Using PBEsol in GPAW, we search for the pressure at which the lattice parameter c of Al2O3 (R-3c) lies within 0.005 Å of 13.022 Å. In this exercise the calculations can be carried out only at the settings 0, 2, 4 and 6 GPa, so the answer must be chosen from among these values.

The first run, at 4 GPa, gives 12.982 Å.

So far the value is too low. Since pressure usually shortens the lattice parameters, the next setting should lie on the side that corrects this, and we therefore try 2 GPa, which gives 13.019 Å.

The result lies within the tolerance, and the search for 13.022 Å is complete after two runs.